Hunting for a particular effective hole mass among crystals that contain chlorine

Calculations with r2SCAN+D3(BJ) in VASP, made one candidate at a time, are used to find which of 8 crystals that contain chlorine reaches an effective hole mass of 1.58 mₑ, within 0.07 mₑ. The structures used here come from an earlier relaxation with PBEsol, a different method from the one used for the values.

Earlier calculations already give the band gap of each candidate, as the table below shows.

| candidate | band gap (eV) |
|---|---|
| Cs2LiGaCl6 (R-3m) | 3.7 |
| Bi2SeCl2O (P-4m2) | 1.2 |
| Mg4PNCl2 (I-4m2) | 2.2 |
| Cs2NaGaCl6 (R-3m) | 3.9 |
| Cs2SnPbCl6 (P4/mmm) | 1.4 |
| Li2AgCl3 (Immm) | 3.2 |
| Cs2CdSnCl6 (P4/mmm) | 0.4 |
| Cs4NaLiGa2Cl12 (R3m) | 3.8 |

Among crystals that contain chlorine, a larger band gap has usually gone hand in hand with a larger effective hole mass. That pattern steers the search.

The search opens with Cs4NaLiGa2Cl12, and the result is 1.82 mₑ.

Since the value is above the target, a crystal with a smaller band gap comes next. Li2AgCl3, whose band gap is 3.2 eV, yields 1.33 mₑ.

A straight line through the last two results puts the target at a band gap of about 3.5 eV. The nearest of the remaining candidates is Cs2LiGaCl6, at 3.7 eV, and it gives 1.61 mₑ.

That settles it: this is the crystal that meets the target of 1.58 mₑ.